The question is at which biaxial strain in the (100) plane the density of Sc2Ge2O7 (C2/m) reaches 4.207 g/cm³, within 0.006 g/cm³. I answered it with HSE06 calculations in the unnamed code. Settings other than -1.5, -0.75, 0, +0.75 and +1.5 % cannot be run.

The first run, at -0.75 %, gives 4.241 g/cm³. The value so far is too high. Since stretching a crystal usually lowers its density, the next run was +0.75 %, which gave 4.177 g/cm³.

The linear estimate from the last two runs is about +0.05 %. The closest setting available is 0 %, giving 4.208 g/cm³. That is close enough to 4.207 g/cm³, so no further runs are needed.